# How the lattice parameter b of WMoSe4 (single layer) depends on share of Se replaced by Te

For WMoSe4 (single layer), I searched for the share of Se replaced by Te that gives a lattice parameter b of 6.055 Å, within 0.020 Å. The runs used PBEsol in VASP. I can only run it at 0, 25, 50, 75 and 100 %.

Starting at 50 %, I got 5.830 Å.

That lies below the target. A second run at 75 % was needed to find the direction. It gives 5.945 Å.

From the last two runs, a linear estimate gives about 99 %. The closest available choice is 100 %. The result there is 6.052 Å.

This one is within the tolerance. The search is finished.